Screening tin-doped crystals by substitution energy

Target: a substitution energy of 2.668 eV, within 0.090 eV. Candidates: 10 tin-doped crystals. I calculate them one by one with PET-OMat-S, in UPET 0.3.1. Earlier calculations give the change in volume per atom of each candidate:

| candidate | crystal structure | defect | change in volume (%) |
|---|---|---|---|
| Ga3In2AsN4 | P1 | Sn-doped, cell of 30 atoms | 2.27 |
| GaP | wurtzite | Sn-doped, +0.75% biaxial strain in the (0001) plane, cell of 36 atoms | 0.59 |
| Al3CuP2Se2 | P-4m2 | Sn-doped, cell of 32 atoms | 2.64 |
| Ag3SeNO3 | R3c | Sn-doped, cell of 32 atoms | -2.24 |
| In4SbAsP2 | Cm | Sn-doped, cell of 32 atoms | -0.04 |
| Al4CuPt | I422 | Sn-doped, cell of 24 atoms | 1.88 |
| MnGaGe | P4/nmm | Sn-doped, cell of 24 atoms | 2.41 |
| HfTi2N3 | P-3m1 | Sn-doped, cell of 24 atoms | 2.68 |
| GaAlSb2 | R3m | Sn-doped, cell of 28 atoms | 1.93 |
| In4Sb3As | P-43m | Sn-doped, cell of 32 atoms | 0.52 |

My choice follows earlier results for tin-doped crystals, in which the substitution energy is mostly higher where the change in volume per atom is larger.

1. First candidate: Sn-doped GaAlSb2. Result: 0.620 eV.
2. Below target. The next choice is Sn-doped HfTi2N3, with a larger change in volume per atom of 2.68 %, giving 6.623 eV.
3. A straight line through the last two results puts the target at a change in volume per atom of about 2.19 %. Of those left, Sn-doped Ga3In2AsN4 comes nearest, at 2.27 %. It gives 1.176 eV.
4. The last two results, joined by a straight line, point to a change in volume per atom of about 2.38 %. I pick Sn-doped MnGaGe, at 2.41 %, and get 0.799 eV.
5. The result for Sn-doped MnGaGe moved away from the target, against the rule of thumb. So the change in volume per atom is not all that counts. I continue. We need to bring the value up, so the next crystal should have a larger change in volume per atom. We pick Sn-doped Al3CuP2Se2 (2.64 %) and get 2.674 eV.

This crystal fits, which ends the search.